The question here is which of 11 crystals of four elements has a mean nearest-neighbour distance of 2.527 Å, within 0.020 Å. The mean nearest-neighbour distance is calculated with MACE-MPA-0 in MACE 0.3.16, one candidate at a time. The mean atomic mass of each candidate is already known and is listed below.

\begin{tabular}{lrr}
\hline
candidate & structure & mean atomic mass (u) \\
\hline
Al3In3P4N2 & P3m1 & 48.11 \\
NaLaRu2O6 & Amm2 & 46.00 \\
GaIn2AsP2 & I-4m2 & 72.71 \\
InCdCuO3 & P3m1 & 56.46 \\
RuOs3GeSn3 & P1 & 137.56 \\
Ti2Mo2CN & Cmmm & 52.28 \\
RbKNb2O6 & R3m & 40.64 \\
MgV2ZnF10 & C2 & 27.25 \\
BaAlInO4 & R3m & 49.02 \\
ZrHfNb2N4 & P3m1 & 63.94 \\
MnAlIn2O6 & P-3m1 & 40.76 \\
\hline
\end{tabular}

Earlier results help here. Among crystals of four elements, those whose mean atomic mass is higher mostly have a mean nearest-neighbour distance that is larger, and this guides the choice.

Starting with RbKNb2O6, we obtain 2.092 Å. The result is too low. Following the rule of thumb, we pick RuOs3GeSn3, which has a higher mean atomic mass of 137.56 u, and obtain 2.549 Å. This is too high, so we turn to a crystal with a lower mean atomic mass: GaIn2AsP2, with 72.71 u. It gives 2.522 Å. This is the crystal that was sought, so the search ends here.